### Screening crystals of space group P-3m1 that contain sulfur for a chosen minimum direct gap

The task: find, among 14 crystals of space group P-3m1 that contain sulfur, a crystal whose minimum direct gap is 1.01 eV within 0.10 eV. We run optB88-vdW in CP2K 2026.2, one candidate at a time. We already have the volume per atom for all candidates from earlier calculations. Here they are.

```
candidate  volume per atom (Å³)
K3NaS2O8                  14.47
ZrHf2S6                   22.06
W2Se3S                    20.71
PtSnS4                    21.24
TiSn2S6                   22.28
ZrTiS4                    21.12
WMoS4                     18.27
TiSnS4                    21.59
WSeS                      20.02
HfSnS4                    22.95
Sn3Se2S4                  24.84
Hf5Se8S2                  24.99
Hf3Se2S4                  23.32
La2SO2                    20.05
```

The choice follows a trend seen for crystals of space group P-3m1 that contain sulfur. Earlier results show that a larger volume per atom mostly comes with a smaller minimum direct gap. For WSeS, the first candidate, the minimum direct gap is 1.67 eV. That is too high, so the next pick has a larger volume per atom: PtSnS4, at 21.24 Å³. It gives 1.29 eV. From the last two results, a straight line gives a volume per atom of about 22.14 Å³. Closest among the rest is ZrHf2S6 at 22.06 Å³, which gives 1.51 eV. The result for ZrHf2S6 moved away from the target, against the rule of thumb, so volume per atom is not all that counts. We continue. Since that is too high, we choose HfSnS4, with a larger volume per atom of 22.95 Å³, and obtain 1.65 eV. Against the rule of thumb, HfSnS4 landed further from the target. The volume per atom clearly is not the whole story, so we keep going. Since that is too high, we choose Sn3Se2S4, with a larger volume per atom of 24.84 Å³, and obtain 0.59 eV. Drawing a line through the last two points, the target sits near a volume per atom of 24.09 Å³. Hf3Se2S4 comes closest with 23.32 Å³ and gives 1.00 eV. So this crystal is the one we were looking for.